At which shear strain between [001] and [110] does the minimum direct gap of CsPbBr3 (cubic perovskite) come to 1.41 eV, within 0.01 eV? Calculations with PBE in GPAW with local orbitals are used to answer this. All structures were relaxed with PBEsol before these calculations. Calculations are available only at the following settings: 0, +1.8, +3.6 and +5.4 %.

At 0 %, the first run yields 1.50 eV. The first run used the extreme setting at one end of the available range, and its value was already too high. Only settings on one side of it could therefore bring the value down, and the next run used +1.8 %, which gave 1.47 eV. The linear estimate from the last two runs is about +5.4 %. The run is made at +5.4 %, the nearest available setting, and gives 1.41 eV. The result agrees with the target of 1.41 eV within the tolerance, so no further runs were made.